Calculations with PBE in VASP are used to track down the share of Si replaced by C at which the lattice parameter a of Si (diamond) comes to 5.3421 Å, allowing a margin of 0.0060 Å. Because runs can only be performed at 0, 1.85, 3.12 and 6.25 %, the question comes down to choosing among these settings.

At 3.12 %, the opening run comes out at 5.3966 Å. Since the value is too high and the direction is not yet known, a second run is made at 1.85 %. It yields 5.4285 Å.

Fitting a straight line to the last two points puts the target near 5.3 %. At 6.25 %, the nearest setting available, the result is 5.3387 Å. That is within the tolerance, so the search ends there, after three runs.